**Search of crystals that contain selenium for a given band gap**

HSE06@PBE calculations in GPAW 26.7.0, one candidate at a time, seek a band gap of 0.712 eV (within 0.090 eV) among 10 crystals that contain selenium. The structures used here are those relaxed with PBE. The table gives the mean atomic mass, already known, for every candidate.

```
candidate            mean atomic mass (u)
Ge6TeSe3S2 (Cm)                     72.03
SnPb4Te4Se (Imm2)                  153.69
MgZnCd2Se2S2 (Fmm2)                 67.07
ZnH2SeO5 (C2/c)                     25.15
Zn5Te2SeS2 (Imm2)                   72.52
Zn3Te2Se (P3m1)                     88.39
In2CdTe2Se2 (Fmm2)                 107.88
BiSbSe3 (Pmc2_1)                   113.53
MgZn2SeS2 (I-4m2)                   49.69
In2CdTe2Se2 (C2)                   107.88
```

For crystals that contain selenium, earlier results link a higher mean atomic mass mostly to a smaller band gap. The search uses this to choose candidates.

The first candidate is Zn5Te2SeS2, with a band gap of 1.790 eV.

Since the value is too high, the search moves to a higher mean atomic mass: In2CdTe2Se2 (C2) (107.88 u), giving 1.299 eV.

A linear estimate from the last two results places the target near a mean atomic mass of 150.15 u. The closest remaining candidate is SnPb4Te4Se, at 153.69 u, giving 0.713 eV.

The target of 0.712 eV is met by SnPb4Te4Se, with 0.713 eV, after three runs.